A screen of crystals that contain bismuth for a chosen mean nearest-neighbour distance

To find which of 12 crystals that contain bismuth reaches a mean nearest-neighbour distance of 2.715 Å within 0.030 Å, the candidates are calculated in turn with MS2 in VASP 6.6.1.

The candidates are listed below together with their mean atomic mass, which does not need to be calculated.

| candidate | mean atomic mass (u) |
|---|---|
| Bi4Se4I3Br (Pm) | 134.37 |
| In4BiP3 (P-43m) | 95.15 |
| Li3Bi (P6_3/mmc) | 57.45 |
| Y4BiAsO4 (C2/m) | 70.35 |
| BiSb (wurtzite) | 165.37 |
| PdBi (NiAs type) | 157.70 |
| CuBiF4 (R-3m) | 58.09 |
| BiSb (P2/m) | 165.37 |
| Ca3Ag3BiP2 (P-6) | 79.42 |
| BaLiBi (P6_3/mmc) | 117.75 |
| KMgBi (P4/nmm) | 90.79 |
| Cs2AgBiCl6 (Fm-3m) | 79.54 |

In earlier results for crystals that contain bismuth, the mean nearest-neighbour distance mostly rises with the mean atomic mass, so that a higher mean atomic mass goes with a larger mean nearest-neighbour distance. The candidates are chosen accordingly.

For the first candidate, Bi4Se4I3Br, the calculation gives 2.878 Å. Since the value is too high, a candidate with a lower mean atomic mass is chosen next. This is BaLiBi, whose mean atomic mass is 117.75 u, and its result is 3.149 Å. The result for BaLiBi moved away from the target, against the rule of thumb, so the mean atomic mass is not all that decides the outcome. The search continues. To bring the value down, the next candidate should have a lower mean atomic mass. The choice is Li3Bi, at 57.45 u, which gives 2.723 Å. With this result inside the tolerance, the crystal is identified, and the workflow stops after three runs.